We want the strain along [110] under uniaxial stress at which La2Ti2O7 (Fd-3m) has a volume per atom of 12.52 Å³, to within 0.01 Å³. To find it we run LDA in CP2K 2026.2 at several settings. The setup allows runs at 0, +0.5, +1 and +1.5 % and at nothing in between.

Starting point: 0 %, which gives 12.44 Å³. Our last value was too low, and since stretching a crystal usually gives it more volume, we know where to look next. The run at +0.5 % gives 12.47 Å³. Fitting a straight line to the last two runs gives an estimate of about +1.33 %. We take +1.5 %, as close as we can get, and obtain 12.52 Å³. That is close enough to 12.52 Å³ to count, so the search ends after three runs.